Calculations with SCAN in VASP 6.6.1 tell us at which strain along [110] under uniaxial stress the volume per atom of InSb (zinc blende) equals 34.85 Å³ within 0.03 Å³. The available runs use 0, +1.2, +2.4 and +3.6 %, and nothing lies in between.

The search begins at +3.6 %, which gives 35.26 Å³. So far the value is too high. We know that stretching a crystal usually gives it more volume. This points to +1.2 % as the next setting, and it yields 34.86 Å³. The result falls within the tolerance, which completes the search.